**Finding the biaxial strain in the (0001) plane that gives Sb2Te2Se (R-3m) a chosen in-plane stress**

We look for the biaxial strain in the (0001) plane that brings the in-plane stress of Sb2Te2Se (R-3m) to 1.0 GPa, within 0.1 GPa, using vdW-DF-C09 calculations in SIESTA 5.4.2. Only the settings -1.6, -0.8, +0.8 and +1.6 % are available for runs.

The first run, at -0.8 %, gives -0.6 GPa.

The result so far is too low. As more stretching needs more tensile stress, the search moves to +0.8 %, which yields 0.6 GPa.

Drawing a straight line through the last two results puts the target near +1.33 %. The run at +1.6 %, the nearest setting, gives 1.1 GPa.

This matches the target of 1.0 GPa within the tolerance, so the search ends after three runs.